Among 14 crystals of space group Fd-3m, a crystal with a mean nearest-neighbour distance of 1.91 Å, within 0.03 Å, was sought. Candidates were calculated one after another with PBEsol in the unnamed plane-wave code.

For all candidates, the mean atomic mass had already been established. It is listed below.

```
candidate  mean atomic mass (u)
ScTaC2                     62.5
Lu2Sn2O7                   63.6
Sn2As2O7                   45.4
Fe3N4                      31.9
Gd2Ti2O7                   47.5
TaW                       182.4
InSn                      116.8
Ge3N4                      39.1
Fe3O4                      33.1
Ga3Te4                    102.8
La2Sn2O7                   57.0
Lu2Ti2O7                   50.7
WMo                       139.9
Lu2Ge2O7                   55.2
```

Among crystals of space group Fd-3m, earlier results had shown that a higher mean atomic mass was mostly accompanied by a larger mean nearest-neighbour distance. I used this to choose the next candidate.

1. The calculation for WMo, the first candidate, gave 2.72 Å.
2. The result was too high. A candidate with a lower mean atomic mass was therefore chosen, La2Sn2O7 at 57.0 u, and it gave 2.15 Å.
3. Since the result was too high, the next candidate was chosen with a lower mean atomic mass. This was Fe3N4 (31.9 u), which gave 1.80 Å.
4. The last two results, joined by a straight line, pointed to a mean atomic mass of about 39.8 u. The nearest remaining candidate, Ge3N4 with 39.1 u, gave 1.93 Å.

With this result the crystal being looked for had been found, after four runs.